We look for the pressure that brings the lattice parameter a of ReMoTe4 (P-6m2) to 3.61 Å (tolerance 0.01 Å), using rVV10 in the unnamed code. Runs are possible only at 0, 0.5, 1 and 2 GPa.

We start at 0.5 GPa and get 3.65 Å.
With the value too high, the search turns to 2 GPa, because pressure usually shortens the lattice parameters. The run gives 3.61 Å.
This lies within the tolerance, so the search ends after two runs.